Screening point defects in crystals that contain hafnium for a chosen change in volume per atom

Our task is to find, among 13 point defects in crystals that contain hafnium, a crystal whose change in volume per atom equals -10.2 % within 0.2 %. Calculations with PBE+D3(BJ) in VASP are carried out for one candidate at a time.

The table below lists the distance to the site's neighbours of the candidates, as obtained in earlier calculations.

| candidate | crystal structure | defect | mean distance to neighbours (Å) |
|---|---|---|---|
| HfTiSe2S2 | P-3m1 | Sn-doped, cell of 24 atoms | 2.692 |
| HfTiSe4 | P-3m1 | Bi-doped, cell of 24 atoms | 2.930 |
| HfS3 | P2_1/m | Sc-doped, +1.5% biaxial strain in the (001) plane, cell of 32 atoms | 2.653 |
| ZrHf3Se3S5 | Pm | I-doped, cell of 24 atoms | 2.930 |
| ZrHf3Se8 | P2/m | V-doped, cell of 24 atoms | 2.560 |
| HfSnS4 | C2/m | 16.7% Al | 2.453 |
| Hf4TiSe10 | C2/m | 25% Bi | 2.892 |
| HfTe2 | CdI2 type | Bi-doped, −2% biaxial strain in the (0001) plane, cell of 27 atoms | 2.985 |
| Hf2Sn2Se5S3 | Pm | Bi-doped, cell of 24 atoms | 3.159 |
| ZrHfTe2S2 | Pm | 25% As | 2.630 |
| HfPtTeSe3 | P3m1 | 16.7% P, −1% biaxial strain in the (0001) plane | 2.399 |
| HfSe2 | CdI2 type | 25% N, −0.5% biaxial strain in the (0001) plane | 2.187 |
| HfTiS4 | P-3m1 | 11.1% Sb | 2.565 |

Earlier results for point defects in crystals that contain hafnium show that those with a larger distance to the site's neighbours mostly have a larger change in volume per atom as well. This guides the choice of the next candidate.

Starting with HfTiS4 with 11.1% Sb, we obtain 0.5 %.

The result exceeds the target. We therefore turn to HfSe2 with 25% N, whose distance to the site's neighbours is smaller at 2.187 Å, and obtain -10.2 %.

With -10.2 %, HfSe2 with 25% N meets the target of -10.2 %. The search required two runs.